The question here is at which strain along [001] under uniaxial stress the mean nearest-neighbour distance of TiMo7 (C2/m) reaches 2.633 Å, within 0.004 Å. We answer it with r2SCAN calculations in VASP. Only the settings -3, -2, -1 and 0 % can be computed, and the search is restricted to these values.

At 0 %, the first calculation gives 2.712 Å. The result so far is too high, and stretching a crystal usually moves its atoms apart. On that basis the search continues with -1 %, which returns 2.687 Å. A straight line through the last two runs reaches the target at about -3.2 %. The nearest available setting is -3 %, which gives 2.634 Å. This meets the target of 2.633 Å within the tolerance, so no further runs are needed.

Below, the same runs are set out in a single table, in the order in which they were carried out.

```json
[
  {"strain (%)": 0, "mean nearest-neighbour distance (Å)": 2.712},
  {"strain (%)": -1, "mean nearest-neighbour distance (Å)": 2.687},
  {"strain (%)": -3, "mean nearest-neighbour distance (Å)": 2.634}
]
```